Matching a target static permittivity within a set of crystals of two elements

Which of 10 crystals of two elements has a static permittivity of 12.8, within 0.4? To find out, we calculate the static permittivity for one candidate after another with PBE+D3(BJ) in VASP.

Below is the minimum direct gap of every candidate as obtained in earlier calculations.

```json
[
  {"candidate": "WS2 (P6_3/mmc)", "minimum direct gap (eV)": 1.8},
  {"candidate": "MgSe (zinc blende)", "minimum direct gap (eV)": 2.7},
  {"candidate": "AlSb (zinc blende)", "minimum direct gap (eV)": 1.5},
  {"candidate": "GaN (zinc blende)", "minimum direct gap (eV)": 1.7},
  {"candidate": "HC (P-3m1)", "minimum direct gap (eV)": 3.8},
  {"candidate": "BaI2 (Pnma)", "minimum direct gap (eV)": 3.3},
  {"candidate": "BeCl2 (Ibam)", "minimum direct gap (eV)": 6.8},
  {"candidate": "SiS2 (P4_2/nmc)", "minimum direct gap (eV)": 1.9},
  {"candidate": "CsH (CsCl type)", "minimum direct gap (eV)": 2.7},
  {"candidate": "AsI3 (P-31m)", "minimum direct gap (eV)": 2.0}
]
```

The choice is guided by a pattern seen in earlier results for crystals of two elements: a larger minimum direct gap mostly comes with a lower static permittivity.

Starting with MgSe, the static permittivity is 7.0. Because the result is too low, we choose AlSb next, whose minimum direct gap of 1.5 eV is smaller. Its value is 12.9. This crystal meets the tolerance, and the search closes after two runs.